This search determines the biaxial strain in the (100) plane that brings the density of Si3Ge (P-4m2) to 3.05 g/cm³, within 0.01 g/cm³. Calculations use PET-MAD-S 1.6 and are performed in UPET 0.3.1. Runs are available only at the following settings: -1, 0, +1 and +2 %.

Run 1, at 0 %: 3.14 g/cm³. As stretching a crystal usually lowers its density, a value that is too high indicates on which side to continue. The next run uses +1 % and yields 3.09 g/cm³. Assuming a linear dependence between the last two runs gives +1.8 %. The closest setting available, +2 %, yields 3.05 g/cm³. The tolerance is met. No further runs are made.